The task is to find which of 10 crystals of space group R-3m has a maximum zone-centre phonon frequency without LO shift of 297.42 cm⁻¹, within 10.00 cm⁻¹. The maximum zone-centre phonon frequency without LO shift is calculated one candidate at a time with MACE-MPA-0 in MACE. From earlier calculations, the mean nearest-neighbour distance of each candidate is already known:

```json
[
  {"candidate": "YInN2", "mean nearest-neighbour distance (Å)": 2.400},
  {"candidate": "Zr3HfO8", "mean nearest-neighbour distance (Å)": 2.213},
  {"candidate": "Zn2AsBr", "mean nearest-neighbour distance (Å)": 2.671},
  {"candidate": "Fe2PI", "mean nearest-neighbour distance (Å)": 2.453},
  {"candidate": "InAgAuPd", "mean nearest-neighbour distance (Å)": 2.847},
  {"candidate": "Zr2V3Mn", "mean nearest-neighbour distance (Å)": 2.665},
  {"candidate": "Hg2AsBr", "mean nearest-neighbour distance (Å)": 2.913},
  {"candidate": "Al2Ni3Cu3", "mean nearest-neighbour distance (Å)": 2.440},
  {"candidate": "HfSn3Te8", "mean nearest-neighbour distance (Å)": 2.939},
  {"candidate": "Cd2AsBr", "mean nearest-neighbour distance (Å)": 2.875}
]
```

A helpful pattern from earlier work on crystals of space group R-3m is that those with a larger mean nearest-neighbour distance mostly have a lower maximum zone-centre phonon frequency without LO shift. We can use that to decide which candidate to try.

I started with HfSn3Te8, which gives 146.44 cm⁻¹. That is too low, so the next candidate should have a smaller mean nearest-neighbour distance: Zr2V3Mn, with a mean nearest-neighbour distance of 2.665 Å. It gives 199.88 cm⁻¹. The value is too low. Going to a smaller mean nearest-neighbour distance leads to Fe2PI at 2.453 Å, which gives 303.63 cm⁻¹. This is close enough to the target of 297.42 cm⁻¹, so the search ends here, after three runs.